For SnS2 (I-42d), we looked for the thickness of a film with (110) faces at which the electron affinity was 5.12 eV, give or take 0.01 eV. We ran PBE in the unnamed code at one setting after another. We restricted ourselves to 8.7, 10.9, 13 and 15.2 Å, because no calculations could be carried out at any other setting.

We started at 15.2 Å and got 5.15 eV. We had started at one end of the range, and the result there was already too high. Because no setting lay further out on that side, the search could only continue in the other direction. The next run used 10.9 Å and returned 5.08 eV. The target lay between the results at 10.9 Å and 15.2 Å, so we tried 13 Å, which lies between them. It gave 5.12 eV. With 5.12 eV at 13 Å, we had reached the target of 5.12 eV. The search took three runs.